# On the biaxial strain in its plane required for a target ionisation energy in MnBi2Te4 (single layer)

For MnBi2Te4 (single layer), the biaxial strain in its plane is sought at which the ionisation energy comes to 5.02 eV, with a tolerance of 0.02 eV. Each run uses PBEsol as implemented in GPAW 26.7.0. The available runs are restricted to the settings 0, +1.5, +3 and +6 %.

The first run, at +1.5 %, gives 4.80 eV.

This is below the target, and a single run does not show in which direction to move. A second run is therefore made at +3 %. It gives 4.90 eV.

A straight line through the last two runs reaches the target at about +4.8 %. The nearest available setting is +6 %, which gives 5.02 eV.

With 5.02 eV at +6 %, the target of 5.02 eV is met. In total, three runs were needed.